### Setting the birefringence of CuBC4N4 (P-43m) by biaxial strain in the (001) plane

The aim here is to find the biaxial strain in the (001) plane at which CuBC4N4 (P-43m) has a birefringence of 0.0316, give or take 0.0020. Each run uses r2SCAN in the unnamed code. Runs can be done only at -2.4, -1.6, -0.8 and 0 %, and at no other settings.

First up is 0 %, giving 0.0000. Run one used an extreme setting, and its value was too low. That leaves settings on one side only, and -0.8 % comes next, giving 0.0161. A straight line through the last two runs reaches the target at about -1.57 %. The nearest available setting is -1.6 %, which gives 0.0321. That is within tolerance of the target, so the search stops here after three runs.